# Picking a crystal from crystals that contain scandium by its effective hole mass

The task is to pick out, among 8 crystals that contain scandium, one with an effective hole mass of 0.40 mₑ, within 0.05 mₑ. Each candidate is calculated in turn with PBEsol in Quantum ESPRESSO 7.5. The table below gathers the band gap of each candidate, taken from earlier calculations.

<table>
<tr><th>candidate</th><th>band gap (eV)</th></tr>
<tr><td>LaScTaNbO8 (I-4)</td><td>3.6</td></tr>
<tr><td>CaSc2ZrO6 (R32)</td><td>3.2</td></tr>
<tr><td>KScTi2O6 (I-42m)</td><td>2.1</td></tr>
<tr><td>MgSc4ZnO8 (F-43m)</td><td>3.6</td></tr>
<tr><td>ScAl2N3 (P3m1)</td><td>2.9</td></tr>
<tr><td>ScAl4Ga2InP8 (Pm)</td><td>1.0</td></tr>
<tr><td>Sc2AlInO6 (P-6m2)</td><td>2.5</td></tr>
<tr><td>Sc5Al3N8 (P-6m2)</td><td>1.2</td></tr>
</table>

The choice is guided by a trend seen in earlier results for crystals that contain scandium: those with a larger band gap mostly have a larger effective hole mass as well.

The calculation begins with Sc2AlInO6 and returns 1.28 mₑ.

That is too high, so the next candidate should have a smaller band gap: ScAl4Ga2InP8, with 1.0 eV. It gives 0.38 mₑ.

With that, the target of 0.40 mₑ is met within the tolerance, and the search has found its crystal after two runs.